**Searching crystals of space group Pmc2_1 for a target minimum direct gap**

We search 8 crystals of space group Pmc2_1 for one with a minimum direct gap of 1.0 eV to within 0.1 eV, running G0W0@PBE calculations in VASP 6.6.1 one candidate at a time. Structural relaxation was done in a separate step with PBEsol, ahead of these calculations. The candidates and their mean atomic mass, which is known in advance, are as follows.

```
candidate,mean atomic mass (u)
Ga2PN,46
YGaN2,47
Al2PN,25
GePbSeS,98
AlBN2,16
GaAlP2,40
GaAlN2,31
GaAlAs2,62
```

Earlier results for crystals of space group Pmc2_1 show that those with a higher mean atomic mass mostly have a smaller minimum direct gap. We use this to guide the choice.

For AlBN2, the first candidate, we obtain 6.2 eV.

That is too high, so the next candidate should have a higher mean atomic mass: GePbSeS, with 98 u. It gives 1.1 eV.

This crystal is the one we were looking for, and the search stops here.